Target lattice parameter a of SiC (wurtzite) and the corresponding pressure

Calculations with PBEsol in VASP were used to find the pressure at which SiC (wurtzite) attains a lattice parameter a of 3.0712 Å, within 0.0010 Å. Results can be obtained at 0, 1.5, 3 and 6 GPa, and at no other settings.

The calculation at 6 GPa, the first of the series, gave 3.0515 Å. The result up to this point was too low. This, together with the fact that pressure usually shortens the lattice parameters, led to 1.5 GPa being calculated next, and 3.0708 Å was obtained. This result is within the tolerance, so the search was concluded.